## Setting the density of In2Ag (I4/mcm) through the biaxial strain in the (001) plane

The question here is at which biaxial strain in the (001) plane the density of In2Ag (I4/mcm) reaches 8.508 g/cm³, within 0.010 g/cm³. I answered it with PBEsol calculations in VASP 6.6.1. I should say that runs are possible at -1, -0.5, 0, +0.5 and +1 % and at nothing in between.

The first run was at 0 %, with a result of 8.582 g/cm³. The value so far is too high. Since stretching a crystal usually lowers its density, the next setting belongs on the side that corrects this, so I tried +0.5 %, which gives 8.529 g/cm³. The direction was right, but the step was too small. The next run, at +1 %, gave 8.480 g/cm³. +0.5 % and +1 % are neighbouring settings, and the target of 8.508 g/cm³ lies between their results, but neither comes within the tolerance. The closer of the two is +0.5 %, at 8.529 g/cm³. A straight line between the two results would reach 8.508 g/cm³ at about +0.71 %.